Among 11 single layers, a crystal with an electron affinity of 3.695 eV, within 0.070 eV, is sought. The candidates are calculated individually with vdW-DF-cx in SIESTA 5.4.2. The structures used here are those obtained from an earlier relaxation with PBE+D3(BJ).

Values of the band gap, known from earlier calculations, are listed for all candidates below.

| candidate | band gap (eV) |
|---|---|
| Ti2Sn3S10 | 0.9 |
| PtO2 | 1.7 |
| PtSnSe4 | 0.9 |
| Bi2Te3 | 1.1 |
| Hf2TiSnS8 | 0.6 |
| Sb2Se3 | 0.9 |
| Bi2Te2Se | 1.0 |
| Sb2Te3 | 0.8 |
| WS2 | 2.0 |
| ZrHfS4 | 1.0 |
| Ga3SeS2 | 2.3 |

For single layers, previous results indicate that the electron affinity is mostly smaller where the band gap is larger. The choice of candidates is guided accordingly.

Calculation begins with PtO2, which gives 5.437 eV.

The value lies above the target. Moving to a larger band gap, the next choice is Ga3SeS2 (band gap: 2.3 eV), with the result 3.664 eV.

This candidate satisfies the target within the tolerance, which completes the search after two runs.